**Longitudinal speed of sound as the selection criterion among crystals that contain palladium**

Among 11 crystals that contain palladium, one with a longitudinal speed of sound of 5.41 km/s, within 0.06 km/s, was sought. Candidates were calculated one after another with PET-OMat-S in UPET 0.3.1.

Each candidate's mean nearest-neighbour distance, as obtained in earlier calculations, is given in the following table.

```
candidate              mean nearest-neighbour distance (Å)
Fe6PdPt (P4/mmm)                                    2.6354
TiPd3 (Cu3Au type)                                  2.7737
Co2Pd5Pt (P4/mmm)                                   2.7311
TiPdGe (half-Heusler)                               2.5803
NiPdTeSe (P3m1)                                     2.6139
ScInPd2 (Heusler)                                   2.8523
SrPdPt (Imma)                                       2.9448
MnNiPd2 (Pmm2)                                      2.6193
NiAuPd2 (P3m1)                                      2.6604
CuAuPd4Sn2 (Amm2)                                   2.7813
Fe2CoPd3 (Amm2)                                     2.5920
```

The search drew on earlier results for crystals that contain palladium, in which a larger mean nearest-neighbour distance mostly coincided with a lower longitudinal speed of sound. Candidate 1, Fe6PdPt, gave a longitudinal speed of sound of 4.15 km/s. Below target, so the search moved to a smaller mean nearest-neighbour distance: TiPdGe (2.5803 Å) gave 5.41 km/s. This was the crystal sought, and the search for 5.41 km/s ended after two runs.